Using PBEsol in SIESTA, we calculate the electron affinity of 9 films with (11-20) faces one at a time until one reaches 2.39 eV, within 0.09 eV. Before these calculations, the structures were relaxed with PBE, which is not the method used for the values themselves.

We begin from the band gaps obtained in earlier calculations, shown for each candidate in the table that follows.

| candidate | crystal structure | film | band gap (eV) |
|---|---|---|---|
| ScAlO3(11-20) | R3c | 10.2 Å | 3.81 |
| HgSnPN(11-20) | P3m1 | 7.9 Å | 0.71 |
| ZnCdSeS(11-20) | P3m1 | 6.1 Å | 2.19 |
| Cs2PtI3Cl3(11-20) | R3m | 16.1 Å | 1.07 |
| MgSiO3(11-20) | R3c | 9.8 Å | 3.30 |
| MgTiO3(11-20) | R-3 | 5.1 Å | 3.13 |
| WO3(11-20) | P6/mmm | 8.7 Å | 0.54 |
| RbLuSO(11-20) | R3m | 3.7 Å | 2.98 |
| KBrO3(11-20) | R3m | 15.1 Å | 4.01 |

Within films with (11-20) faces, those with a larger band gap have in earlier results mostly shown a smaller electron affinity, so the band gap serves as a guide when choosing among the candidates.

We start with ZnCdSeS(11-20) and obtain an electron affinity of 3.83 eV. The result is too high, so we pick ScAlO3(11-20), which has a larger band gap of 3.81 eV. Its calculation gives 2.87 eV. Since the result is above the target, we turn to a crystal with a larger band gap, namely KBrO3(11-20) (4.01 eV). It gives 2.37 eV. The search is thus finished after three runs, since this crystal is the one we set out to find.